We want to find the biaxial strain in the (110) plane at which BaTe (rock salt) has a mean nearest-neighbour distance of 3.563 Å, allowing 0.003 Å either way. Each run is a calculation with PET-OMat-S in UPET 0.3.1. Runs are available at -1.5, 0, +1.5 and +3 % and at no other settings.

We start at 0 % and get 3.545 Å. Our current value is too low. Because stretching a crystal usually moves its atoms apart, the next run uses +1.5 %, and the result is 3.553 Å. A linear estimate from the last two runs points to about +3.4 %. The nearest setting available is +3 %, and there the result is 3.562 Å. This is within the tolerance of the target, so the search ends here after three runs.